I searched 12 crystals of three elements for a transverse speed of sound of 2.23 km/s, with a tolerance of 0.10 km/s, calculating one candidate at a time with CHGNet 0.3.0 in the chgnet package. From earlier calculations I already had the mean nearest-neighbour distance of each candidate:

```json
[
  {"candidate": "GeSiC2", "structure": "P-4m2", "mean nearest-neighbour distance (Å)": 1.924},
  {"candidate": "Cr3NiO6", "structure": "R3", "mean nearest-neighbour distance (Å)": 1.984},
  {"candidate": "AlFeO3", "structure": "R3c", "mean nearest-neighbour distance (Å)": 1.910},
  {"candidate": "MnGaCo2", "structure": "Heusler", "mean nearest-neighbour distance (Å)": 2.477},
  {"candidate": "MnCO3", "structure": "R-3c", "mean nearest-neighbour distance (Å)": 1.486},
  {"candidate": "Hf4C3N", "structure": "Pm-3m", "mean nearest-neighbour distance (Å)": 2.310},
  {"candidate": "MgVO3", "structure": "cubic perovskite", "mean nearest-neighbour distance (Å)": 2.057},
  {"candidate": "W2MoO9", "structure": "P-3m1", "mean nearest-neighbour distance (Å)": 1.927},
  {"candidate": "Sr3BiN", "structure": "Pm-3m", "mean nearest-neighbour distance (Å)": 2.844},
  {"candidate": "TaW2O8", "structure": "Cmmm", "mean nearest-neighbour distance (Å)": 1.965},
  {"candidate": "HfV3O8", "structure": "C2/m", "mean nearest-neighbour distance (Å)": 1.921},
  {"candidate": "Ga4Sb3As", "structure": "P-43m", "mean nearest-neighbour distance (Å)": 2.587}
]
```

I chose the next candidate using a trend from earlier results: for crystals of three elements, a larger mean nearest-neighbour distance mostly means a lower transverse speed of sound.

The first run, on HfV3O8, gives 3.35 km/s. Since the value is too high, the next choice is Hf4C3N, whose mean nearest-neighbour distance is larger at 2.310 Å. The result is 2.63 km/s. A linear estimate from the last two results gives a mean nearest-neighbour distance of roughly 2.526 Å, so I went with MnGaCo2 (2.477 Å), the closest left, and got 2.28 km/s. This is the one, and the search ends here.